**Screening of crystals that contain selenium by band gap**

Sought: a crystal among 8 crystals that contain selenium whose band gap is 1.05 eV, within 0.10 eV. The band gap is obtained with HSEsol in VASP 6.6.1, for one candidate at a time. The geometries were taken from an earlier relaxation with PBEsol. The mean atomic mass of each candidate is already known and is listed below.

```
candidate      structure  mean atomic mass (u)
ZnCu2GeSe4           I-4                  72.6
Sc2GaInSe6            R3                  74.8
ScSbSe3               Cc                  80.7
Zn3TeSe2           P-3m1                  80.3
AlGaIn2Te2Se2         C2                  92.4
SrCa3Se4           Pm-3m                  65.5
HfRuSe4           P4/mmm                  99.2
Mg2CrSeO8           Amm2                  25.6
```

For crystals that contain selenium, earlier results indicate that the band gap mostly falls as the mean atomic mass rises. Candidates were therefore chosen on this basis.

For the first candidate, HfRuSe4, a value of 0.00 eV is found. Since the value is too low, a candidate with a lower mean atomic mass is chosen. ScSbSe3 (80.7 u) gives 0.71 eV. A straight line through the last two results puts the target at a mean atomic mass of about 71.8 u. Of the remaining candidates, ZnCu2GeSe4 comes closest with 72.6 u, and it gives 0.95 eV. The target 1.05 eV is thereby met, so this crystal was taken as the one looked for.